### Search among crystals of space group Cm for a specified minimum direct gap

Question: which of 11 crystals of space group Cm has a minimum direct gap of 1.773 eV, within 0.200 eV? The minimum direct gap is calculated for one candidate at a time with HSE06@PBE in GPAW 26.7.0. The crystal structures had been relaxed with r2SCAN before these calculations.

The mean atomic mass of every candidate is already known and is listed below.

```
candidate     mean atomic mass (u)
Al5InP6                         36
Al5InAs5P                       55
MgZnSe2                         62
Y2SiGeO7                        36
Cd2PbTe2Se                     128
GePbSb2TeSe4                   107
LaAl2Bi5O12                     71
Zn6Se5S                         68
HgPb3Se2S2                     131
MgCd2Te2Se                      97
Hf2Si2SO7                       46
```

As earlier results for crystals of space group Cm show, a higher mean atomic mass usually means a smaller minimum direct gap. Candidates are chosen with this in mind. The first candidate is Y2SiGeO7, and its minimum direct gap comes out as 6.307 eV. With the result too high, the search moves to Cd2PbTe2Se, whose mean atomic mass is 128 u, a higher value. It yields 1.436 eV. The value is below target. A lower mean atomic mass should help, so MgCd2Te2Se (mean atomic mass 97 u) was run next and gives 1.766 eV. Target of 1.773 eV met. This crystal is the one the search was after.